**Dependence of the strain normal to the plane of NiPt3Si4 (Pmc2_1) on biaxial strain in the (001) plane**

For NiPt3Si4 (Pmc2_1), the biaxial strain in the (001) plane is sought at which the strain normal to the plane comes to 1.416 %, with a tolerance of 0.100 %. The runs are PBE calculations performed in SIESTA. The set of settings at which runs are possible is limited to -1.5, -0.75, +0.75 and +1.5 %.

The first run, at −0.75 %, gives 0.737 %. The current value is too low. It is known that a crystal that is stretched in a plane usually gets thinner across it. The search therefore moves to −1.5 %, which yields 1.441 %.

This value meets the target of 1.416 % within the tolerance, and no further run is needed. The setting at which the value would be exactly 1.416 % is estimated by interpolation as about −1.473 %.